Our target is a mean nearest-neighbour distance of 2.905 Å for Cd2AsI (P-6m2), within 0.002 Å. We vary the pressure and calculate each setting with r2SCAN in GPAW 26.7.0. We restrict the search to 0, 0.5, 1 and 2 GPa, since these are the only settings at which a run is possible.

We begin at 0 GPa, which gives 2.916 Å.

So far the result is too high. We know that pressure usually brings the atoms closer together. This points us to 0.5 GPa, and the run there gives 2.906 Å. We are now within the tolerance, so no further run is needed. The search takes two runs in total.